The goal was to find, among 12 crystals of space group P3m1, a crystal with a minimum optical phonon frequency of 22.4 cm⁻¹, give or take 4.0 cm⁻¹. Candidates were calculated one by one with PET-OMat-S in UPET.

Previous calculations supplied the starting point, namely the bulk modulus of each candidate, listed here.

```
candidate   bulk modulus (GPa)
Co5Ni2Cu                 172.2
Zn2HgTe2S                 42.5
Al3NiAg                  108.6
Ge3Pb                     44.0
Mg2ZnCdSe4                46.6
FeNiPt2                  207.3
ZrHfTiN3                 243.4
SrMg2AsP                  50.1
ScAgS2                    68.3
Al3CuPt                  122.1
AlIn2BAs4                 60.8
AlB3P2N2                 171.8
```

This rule held for crystals of space group P3m1 in earlier results: those with a higher bulk modulus mostly had a higher minimum optical phonon frequency. It shaped the order of the search.

The calculation for Al3CuPt, the first candidate, gave 108.9 cm⁻¹.

With the result too high, the next pick was Zn2HgTe2S, whose bulk modulus was lower at 42.5 GPa. It gave 23.0 cm⁻¹.

That was close enough to 22.4 cm⁻¹, so this crystal was the one the search had been looking for. It took two runs.